In this exercise, the strain along [0001] under uniaxial stress is varied until the density of WMo2 (CdI2 type) equals 13.550 g/cm³ within 0.010 g/cm³. The values are calculated with PET-OMAD-S using UPET. The search is restricted to the settings at which runs can be performed, namely -2.4, -1.2, 0, +1.2 and +2.4 %.

Starting at 0 %, we obtain 13.449 g/cm³. As the value found so far is too low and stretching a crystal usually lowers its density, the search continues with −2.4 %. The result at this setting is 13.550 g/cm³. The result is within the tolerance, so the target of 13.550 g/cm³ is met and no further runs are needed.